Among 14 crystals of space group C2/m, a crystal is sought whose minimum direct gap equals 0.98 eV to within 0.20 eV. Candidates are calculated one after the other with mBJ in VASP. All values refer to crystal structures that had been relaxed with PBEsol in an earlier step. The mean atomic mass of each candidate is already known and is listed below.

| candidate | mean atomic mass (u) |
|---|---|
| Ge3SnO8 | 39 |
| AlInO3 | 38 |
| KTlO | 86 |
| TiGe3O8 | 33 |
| AlInS3 | 48 |
| LiBiO3 | 53 |
| SiSn3O8 | 43 |
| Li2YBiS4 | 55 |
| Pb2OF5 | 66 |
| SnPb4Te5 | 159 |
| ScInO3 | 42 |
| Sr2HfSnO6 | 57 |
| AlInSe3 | 76 |
| Na2CO3 | 18 |

Within crystals of space group C2/m, earlier results show a smaller minimum direct gap mostly accompanying a higher mean atomic mass, which guides the selection.

The first crystal calculated is LiBiO3, with the result 2.28 eV. The result lies above the target. Moving to a higher mean atomic mass, the next candidate is KTlO, at 86 u, and it gives 2.73 eV. The value obtained for KTlO departs from the target rather than approaching it. This shows that the mean atomic mass is not the only relevant factor, and further candidates are considered. Since the value is too high, a candidate with a higher mean atomic mass follows, namely SnPb4Te5 with 159 u. The calculation gives 0.85 eV. This crystal is the one looked for, and no further candidates need to be examined.